This page records a search for the share of As replaced by Sb at which the density of AlAs (NiAs type) comes to 5.15 g/cm³, with a tolerance of 0.03 g/cm³. All runs use OFR2 in VASP. The set of possible runs is fixed: 0, 33.3, 66.7, 83.3 and 100 %.

Starting at 0 %, the result is 4.70 g/cm³. The first setting tried sits at the edge of the range, and the result was too low. Only settings on one side are left to try. 66.7 % comes next and yields 5.17 g/cm³. That is within the tolerance, and the search is complete.